Which of 14 crystals that contain silicon has a minimum direct gap of 7.3 eV, within 0.2 eV? Candidates are calculated one by one with HSE06@PBE in GPAW 26.7.0. The crystal structures used here had been relaxed with PBEsol. Known mean atomic mass for each candidate:

| candidate | structure | mean atomic mass (u) |
|---|---|---|
| SnSiO4 | P6_3mc | 35.13 |
| SiGeO4 | P2 | 27.45 |
| SiO2 | P4_32_12 | 20.03 |
| HfSiGeSnO8 | Imm2 | 43.83 |
| Si7Ge | P-43m | 33.65 |
| SiGe2SnO8 | Cmm2 | 35.00 |
| HfSi2GeO8 | C2/m | 36.27 |
| SiS2 | P6_222 | 30.74 |
| Si3GeO8 | Pmmm | 23.74 |
| Hf2SiGe3N8 | Cm | 51.07 |
| CdSi2SnO7 | C2 | 36.30 |
| HfSi2Ge3N8 | Pm | 40.33 |
| SiSn | P6_3mc | 73.40 |
| SiSn3O8 | R-3 | 42.68 |

Earlier results for crystals that contain silicon show that a higher mean atomic mass mostly comes with a smaller minimum direct gap. This guides the choice of candidate. First candidate: SiSn3O8. Minimum direct gap: 3.0 eV. The result is below target, so SiO2, with a lower mean atomic mass of 20.03 u, is next. It gives 7.4 eV. This crystal meets the target within tolerance. The search stops here.